Adjusting the volume per atom of AlB2PN2 (Cm) by biaxial strain in the (001) plane

Using PBE+D3(BJ) in VASP 6.6.1, we look for the biaxial strain in the (001) plane at which AlB2PN2 (Cm) reaches a volume per atom of 11.017 Å³, allowing a deviation of 0.020 Å³. The calculations can only be run at the following settings: -1, -0.5, 0, +0.5 and +1 %.

The search begins at -0.5 %, where the value is 11.102 Å³.

As stretching a crystal usually gives it more volume, and the present value is too high, the search moves towards -1 %. With this setting we obtain 11.007 Å³.

With this value inside the tolerance, the search is complete after two runs.

Between the runs, an interpolation places the exact value of 11.017 Å³ at about -0.947 %.